Finding a crystal with a given formation energy among crystals of space group Cm

This section identifies which of 10 crystals of space group Cm has a formation energy of -0.4408 eV/atom, within 0.0400 eV/atom. We calculated candidates one by one with MACE-MPA-0 in MACE.

The candidates and their mean nearest-neighbour distance, taken from earlier calculations, are given below.

| candidate | mean nearest-neighbour distance (Å) |
|---|---|
| Ta2RuCN2 | 2.024 |
| Co2CuPt | 2.538 |
| Al4GaAs5 | 2.476 |
| NiAuPdPt | 2.669 |
| AlInAsP | 2.478 |
| Al3GaIn2Sb6 | 2.708 |
| TaVN | 2.036 |
| Al3B3Bi2SbAs3 | 2.254 |
| YSc3Si6N8O6 | 1.763 |
| Ta5WN3 | 2.142 |

For crystals of space group Cm, earlier results show that the formation energy is mostly higher where the mean nearest-neighbour distance is larger. The search made use of this.

We began with Ta5WN3, which gives -0.7950 eV/atom.

To raise the result, we chose Al4GaAs5, whose mean nearest-neighbour distance is larger (2.476 Å). This gives -0.4606 eV/atom.

Its value matches -0.4408 eV/atom within the tolerance, so this crystal is the one we looked for.